I looked for the biaxial strain in the (0001) plane at which MnPdBiSb (P3m1) has a mean nearest-neighbour distance of 2.7346 Å, allowing 0.0007 Å either way, and used PBEsol in VASP 6.6.1 for every run. The settings are limited to -1.5, -0.75, 0, +0.75 and +1.5 %, so any run has to use one of them.

At 0 %, the first run gave 2.7299 Å. The result lies below the target, but one run says nothing about the direction, so I added a run at -0.75 %. That gave 2.7329 Å.

Drawing a straight line through the last two results, I expected the target near -1.18 %. The closest setting I could use was -1.5 %, which gave 2.7365 Å. No setting met the tolerance. The target of 2.7346 Å lies between the results for -1.5 % and -0.75 %, which are neighbouring settings, but neither result is close enough. The closer of the two is -0.75 %, at 2.7329 Å. A straight line between the two results reaches the target at about -1.10 %.